Sought is a crystal among 10 crystals of three elements whose formation energy is -0.535 eV/atom (within 0.070 eV/atom). Candidates are calculated one after the other with PBEsol, using the unnamed plane-wave code. The mean atomic mass is already known for each candidate and is listed below.

| candidate | structure | mean atomic mass (u) |
|---|---|---|
| Zn2SeS | P2 | 60 |
| Mg2PtSn | P6_3/mmc | 91 |
| AlBiS3 | R3c | 66 |
| Sn2PbO4 | P4_2/mbc | 73 |
| TiTaW | Imma | 138 |
| Ta2Al5Ru | P4/mmm | 75 |
| Al3Ga5N8 | I-4m2 | 34 |
| CdTiO3 | R-3 | 42 |
| TaRu2Ge | P4/mmm | 114 |
| NbW3O8 | Cm | 64 |

The candidates were chosen with the help of a trend seen in earlier results for crystals of three elements: where the mean atomic mass is higher, the formation energy is mostly higher as well.

A first calculation for AlBiS3 yields -0.695 eV/atom. The value lies below the target, and a candidate with a higher mean atomic mass is taken: Sn2PbO4 (73 u), which gives -1.130 eV/atom. Against the rule of thumb, Sn2PbO4 led further from the target, which shows that more than the mean atomic mass matters. The search is continued nonetheless. With the result below the target, Mg2PtSn is calculated next, as its mean atomic mass of 91 u is higher. This yields -0.577 eV/atom. This crystal is therefore the one that was sought, and the search ends after three runs.